**A search for a target density of SnSiO4 (Cc) by adjusting the strain along [010] under uniaxial stress**

Using r2SCAN in VASP, we search for the strain along [010] under uniaxial stress that gives SnSiO4 (Cc) a density of 3.54 g/cm³, within 0.01 g/cm³. The choice is limited to -1.2, 0, +1.2 and +2.4 %, because runs were possible only at these settings.

The search begins at 0 %, and the result there is 3.58 g/cm³.

Up to this point the value was too high. It is known that stretching a crystal usually lowers its density, so the search moved to +1.2 % and obtained 3.54 g/cm³.

This is within the tolerance, so the search ended after two runs.